# Tuning the volume per atom of YScGaN3 (Imm2) by pressure

At which pressure does the volume per atom of YScGaN3 (Imm2) reach 11.66 Å³, within 0.03 Å³? Calculations with PBEsol in VASP answer this. We can run at 0, 2.5, 5, 7.5 and 10 GPa. No other settings are possible.

The first run, at 0 GPa, gives 11.79 Å³. The current value is too high. The next setting follows from physics, because pressure lowers the volume per atom. We choose 5 GPa. It yields 11.50 Å³. A linear estimate from the last two runs points to about 2.2 GPa. We run at 2.5 GPa, the closest setting available. The result is 11.64 Å³. This is within the tolerance of the target, 11.66 Å³. The search ends here, after three runs.

The table gives each run in the sequence in which it was done.

| pressure (GPa) | volume per atom (Å³) |
|---|---|
| 0 | 11.79 |
| 5 | 11.50 |
| 2.5 | 11.64 |